Search over the biaxial strain in the (001) plane for SiGe4Sn3 (P-43m), target density 5.30 g/cm³, tolerance 0.01 g/cm³. Method GFN1-xTB, program tblite. Runs can be set up at -2.4, -1.2, 0, +1.2 and +2.4 %. Intermediate settings are not possible.

Initial setting 0 %. Result: 5.25 g/cm³.

The value is too low. Stretching a crystal usually lowers its density, so the search moves to -2.4 %, which gives 5.36 g/cm³.

Straight-line estimate: -1.1 %. Next run at the nearest available setting, -1.2 %. Result 5.30 g/cm³.

That meets the target 5.30 g/cm³ within tolerance. Search stopped after three runs.